**A search of crystals that contain tantalum for a given longitudinal speed of sound**

Which of the 9 crystals that contain tantalum has a longitudinal speed of sound of 4.3 km/s? A result within 0.1 km/s is accepted, and the longitudinal speed of sound is obtained for each candidate separately from PET-OMAD-S calculations in UPET 0.3.1.

Earlier calculations provide the volume per atom for every candidate, as given in the following table.

```
candidate          volume per atom (Å³)
Ti4Ta2NbMoC8 (Pm)                10.330
HfTa2NbC4 (P2/m)                 11.236
Ta6GaPt (Pm-3)                   16.840
TiTaN2 (P-3m1)                   10.100
Hf2TaC3 (P-3m1)                  11.735
Ta4W5 (P-3m1)                    16.460
LiTaO3 (P6_322)                   9.759
TaMoC2 (Pmm2)                    10.713
Ta2NbN3 (Imm2)                   10.646
```

Earlier results for crystals that contain tantalum show that those with a larger volume per atom mostly have a lower longitudinal speed of sound. This is used to guide the choice of the next candidate. The search is begun with HfTa2NbC4, for which 6.2 km/s is obtained. A value above the target calls for a crystal with a larger volume per atom. The choice falls on Ta4W5 (16.460 Å³), which yields 4.3 km/s. The crystal sought has thus been found, after two runs.